What we want is the biaxial strain in the (0001) plane at which BiFeO3 (R3c) has a density of 8.44 g/cm³, give or take 0.01 g/cm³. To find it, we run PBEsol calculations in VASP. The runs available to us cover -0.75, 0, +0.75 and +1.5 %, and nothing in between.

The first run, at +0.75 %, gives 8.51 g/cm³. We are too high at this point. The physics helps here: stretching a crystal usually lowers its density. So we move to +1.5 %, and that gives 8.44 g/cm³. Here the result is inside the tolerance, and the search is done after two runs.